Calculations with r2SCAN in VASP were made, one candidate at a time, to find which of 11 crystals that contain rubidium had a transverse speed of sound of 1.87 km/s within 0.08 km/s.

Earlier calculations had already given the mean nearest-neighbour distance of every candidate. These values are listed below.

```
candidate         structure  mean nearest-neighbour distance (Å)
Rb2SnCl6              Fm-3m                                 2.70
RbMg4As2P            P4/mmm                                 2.76
Rb2TiCl6              Fm-3m                                 2.61
Rb2O           antifluorite                                 2.93
RbMgF3     cubic perovskite                                 2.19
Rb2NbBiO6             Fm-3m                                 2.19
RbIO3                   R3m                                 2.07
RbCaF3     cubic perovskite                                 2.41
Rb2Se          antifluorite                                 3.49
Rb2KAlF6              Fm-3m                                 2.14
RbF               rock salt                                 2.82
```

The candidates were ordered using earlier results for crystals that contain rubidium: in those, a larger mean nearest-neighbour distance mostly meant a lower transverse speed of sound. The search began with Rb2O, which gave 1.62 km/s. This was too low, so a crystal with a smaller mean nearest-neighbour distance came next: RbMg4As2P, whose mean nearest-neighbour distance was 2.76 Å. It gave 2.46 km/s. A straight line through the last two results put the target at a mean nearest-neighbour distance of about 2.88 Å. Of the candidates left, RbF came nearest, at 2.82 Å, and gave 1.92 km/s. RbF met the target of 1.87 km/s with 1.92 km/s, after three runs.